At which pressure does the mean nearest-neighbour distance of AlGa2P3 (Cm) reach 2.358 Å, within 0.002 Å? CHGNet 0.3.0 calculations in the chgnet package answer this. Calculations are available only at 0, 1, 2, 3 and 4 GPa.

Starting at 0 GPa, the run gives 2.379 Å.

The value so far is too high. Since pressure usually brings the atoms closer together, the next run uses 1 GPa, which gives 2.368 Å.

Drawing a straight line through the last two runs puts the target near 1.9 GPa. The closest available setting is 2 GPa, which gives 2.357 Å.

This value is close enough to 2.358 Å, so no further runs are needed. Total: three runs.

The runs described above appear in the following table in order of execution.

```json
[
  {"pressure (GPa)": 0, "mean nearest-neighbour distance (Å)": 2.379},
  {"pressure (GPa)": 1, "mean nearest-neighbour distance (Å)": 2.368},
  {"pressure (GPa)": 2, "mean nearest-neighbour distance (Å)": 2.357}
]
```